Finding the biaxial strain in the (001) plane at which Cd2HgS3 (I-4m2) reaches a given volume per atom

In this exercise we look for the biaxial strain in the (001) plane at which Cd2HgS3 (I-4m2) has a volume per atom of 25.630 Å³, within 0.020 Å³. The calculations are done with PET-OMat-S+D3(BJ) in UPET 0.3.1. Runs are available only at -2, -1, 0, +1 and +2 %, and no intermediate settings may be used.

The first run, at +1 %, gives 25.550 Å³. At this stage the value is too low. It is known that stretching a crystal usually gives it more volume, and so the setting +2 % should bring the value closer to the target. The run gives 25.636 Å³. This is within the tolerance of the target, so the search ends here. To hit 25.630 Å³ exactly, interpolation between the runs suggests a setting of about +1.93 %.